Dependence of the lattice parameter c of GeSnTe2 (Pmn2_1) on the pressure

The aim is to find the pressure at which the lattice parameter c of GeSnTe2 (Pmn2_1) reaches 4.4525 Å, within 0.0080 Å. Calculations with rev-vdW-DF2 in VASP are used to answer this. Calculations are available only at the settings 0, 1, 2, 3 and 4 GPa.

The search begins at 0 GPa, where the result is 4.6487 Å. The value so far is too high. Since pressure usually shortens the lattice parameters, the next run used 1 GPa, which gave 4.5754 Å.

From the last two runs, a linear estimate puts the target at roughly 2.7 GPa. At 3 GPa, the nearest setting available, the result is 4.4764 Å. The last run came closer but fell short, so the setting is moved further, to 4 GPa. This gives 4.4379 Å. Although the target of 4.4525 Å lies between the results for 3 GPa and 4 GPa, which are adjacent settings, neither result is within the tolerance. Of the two, 4 GPa comes closest, giving 4.4379 Å. Interpolating linearly between them, the target would be reached at about 3.6 GPa.